Finding the strain along [1-100] under uniaxial stress that gives VMoS4 (P-3m1) the wanted volume per atom

For VMoS4 (P-3m1) I looked for the strain along [1-100] under uniaxial stress that gives a volume per atom of 16.955 Å³, accepting a deviation of up to 0.010 Å³. The calculations were done with PBE+D3(BJ) in VASP. Only the following settings can be run: -1, -0.5, 0, +0.5 and +1 %.

The first run, at 0 %, gives 16.852 Å³. It is known that stretching a crystal usually gives it more volume. The value I have is too low, so I stepped to +0.5 % on the appropriate side and obtained 16.904 Å³.

A linear estimate from the last two points puts the target near +0.99 %. I ran the closest setting, +1 %, and got 16.956 Å³. This is close enough to the target of 16.955 Å³, and the search ends after three runs.